## Searching crystals of the Cu3Au type for a target elastic constant C44

This exercise looks for an elastic constant C44 of 101.05 GPa, within 4.00 GPa, among 13 crystals of the Cu3Au type. Candidates are run one after the other with MACE-MPA-0 in MACE 0.3.16. Known values of the mean nearest-neighbour distance from earlier calculations are given for all candidates in the table below.

```
candidate,mean nearest-neighbour distance (Å)
SrPb3,3.568
Ag3Ru,2.891
ZnNi3,2.531
PtMo3,2.809
Au3Pd,2.905
TiAl3,2.800
NaBi3,3.509
AlCo3,2.522
Co3Pd,2.581
Ti3Au,2.876
AuSn3,3.283
Rb3Sr,4.862
Al3Pt,2.753
```

Among crystals of the Cu3Au type, a larger mean nearest-neighbour distance has mostly gone with a lower elastic constant C44 in earlier results. The search uses this to choose candidates. First we calculate NaBi3: the elastic constant C44 is 15.71 GPa. The value is too low. AlCo3, with a smaller mean nearest-neighbour distance of 2.522 Å, comes next and gives 104.67 GPa. The search ends with this crystal, which meets the target after two runs.